Among 14 crystals of space group P3m1, a minimum direct gap of 1.3 eV, within 0.1 eV, is sought. Each candidate is calculated in turn with LDA (VWN) in FLEUR MaX-R8.1. Before these calculations, each structure was relaxed with PBEsol. The following table gives the known mean atomic mass of each candidate.

| candidate | mean atomic mass (u) |
|---|---|
| HfSiC2 | 57.65 |
| GaInN2 | 53.14 |
| Mg3CdTeS3 | 51.14 |
| Al2GaSb3 | 81.49 |
| Mg3ZnO4 | 25.29 |
| MgZnTe2 | 86.22 |
| ZnHgS2 | 82.52 |
| AlInAsP | 61.92 |
| Al2GaN3 | 27.62 |
| Al2GaP3 | 36.10 |
| Hf2Si3C5 | 50.13 |
| ZnCd2Te3 | 112.17 |
| Al2GaAs3 | 58.08 |
| LuYO3 | 62.37 |

Within crystals of space group P3m1, earlier results show mean atomic mass and minimum direct gap mostly moving in opposite directions, a higher mean atomic mass with a smaller minimum direct gap. This guides the search.

First candidate: GaInN2. Its minimum direct gap comes out as 0.4 eV.

The value falls short of the target, so the next candidate has a lower mean atomic mass. Al2GaP3, at 36.10 u, gives 1.9 eV.

Drawing a straight line through the two most recent results points to a mean atomic mass of roughly 42.92 u. Among the candidates left, Hf2Si3C5 lies closest, at 50.13 u, and its calculation returned 1.3 eV.

That is close enough to the target, and this crystal is the one looked for.